We want a crystal with a density of 3.4 g/cm³, within 0.2 g/cm³, from a list of 9 crystals that contain tellurium. Method: MACE-MPA-0, program: MACE, one candidate per run.

The mean atomic mass of each candidate is already known:

<table>
<tr><th>candidate</th><th>mean atomic mass (u)</th></tr>
<tr><td>HgSnPb2Te4 (P2/m)</td><td>155.5</td></tr>
<tr><td>SrTiTe3 (P6_3/mmc)</td><td>103.7</td></tr>
<tr><td>Li2HgSiTeSe3 (Cm)</td><td>75.9</td></tr>
<tr><td>CaCu2GeTe4 (I-42m)</td><td>93.8</td></tr>
<tr><td>CdPb3Te4 (I4/mmm)</td><td>155.6</td></tr>
<tr><td>Mg5Te4S (R3m)</td><td>66.4</td></tr>
<tr><td>Sc2TeO2 (I4/mmm)</td><td>49.9</td></tr>
<tr><td>LaInCu2Te2O2 (P4mm)</td><td>83.5</td></tr>
<tr><td>Mg4TeSe3 (R3m)</td><td>57.7</td></tr>
</table>

The choice is guided by earlier results for crystals that contain tellurium, where a higher mean atomic mass mostly came with a higher density.

CdPb3Te4 goes first and gives 7.6 g/cm³.

Too high, so we chose Mg4TeSe3, with a lower mean atomic mass of 57.7 u. It gives 3.3 g/cm³.

That matches 3.4 g/cm³ within the tolerance, so this is our crystal.